Search over strain along [100] under uniaxial stress for the target band gap of Si3Ge3N8 (Pm)

The aim here is to find the strain along [100] under uniaxial stress at which Si3Ge3N8 (Pm) has a band gap of 4.508 eV, to within 0.009 eV. The runs were done with HSE06@PBE in GPAW. The geometries used here come from an earlier relaxation with PBE, not with the method that produced the tabulated values. Bear in mind that we can only look at -1.5, 0, +1.5 and +3 %, since those are the settings for which runs can be done here.

The search begins at 0 %, which gives 4.566 eV. Too high so far, and one point is not enough to choose a direction. The second run, at +3 %, gives 4.402 eV. A straight-line estimate through the last two runs lands at about +1.1 %. Since +1.5 % is the nearest available setting, that was run next, giving 4.507 eV. That meets the target within the tolerance, which ends the search after three runs.